Calculations with Quantum ESPRESSO, using PBEsol, are performed candidate by candidate in order to find which of 15 crystals that contain niobium has a density of states near the Fermi level of 0.444 states/eV per atom, within 0.040 states/eV per atom. From earlier work, the mean nearest-neighbour distance is available for each of the candidates, and is collected in the following table.

```
candidate            mean nearest-neighbour distance (Å)
TiNbCN (P4/mmm)                                   2.1676
NbRu (R-3m)                                       2.7528
Zr2HfNbN4 (R3m)                                   2.2338
TiTaNbRu3 (P4mm)                                  2.6538
NbP (rock salt)                                   2.5094
Ta2NbW2C5 (R-3m)                                  2.1880
NbAg (NiAs type)                                  2.6824
ZrNbO4 (P4/mmm)                                   2.1571
Hf2Nb2CrN5 (I4/mmm)                               2.1133
BaSrNb2O6 (P4/mmm)                                2.1828
Nb3Pb (Pm-3n)                                     2.7291
NbB2 (P6/mmm)                                     2.0002
Ba2TiNbO6 (Fm-3m)                                 2.1773
Nb4P2O (P-6m2)                                    2.2565
SrNb2C2 (P2/m)                                    2.2080
```

Among crystals that contain niobium, a larger mean nearest-neighbour distance has generally gone together with a higher density of states near the Fermi level in earlier results. The search makes use of this. First in line is NbP, with a calculated density of states near the Fermi level of 0.707 states/eV per atom. This is too high, so a crystal with a smaller mean nearest-neighbour distance is taken next: Nb4P2O, whose mean nearest-neighbour distance is 2.2565 Å. It gives 0.470 states/eV per atom. The result agrees with the target of 0.444 states/eV per atom to within the tolerance, so this crystal is the one required.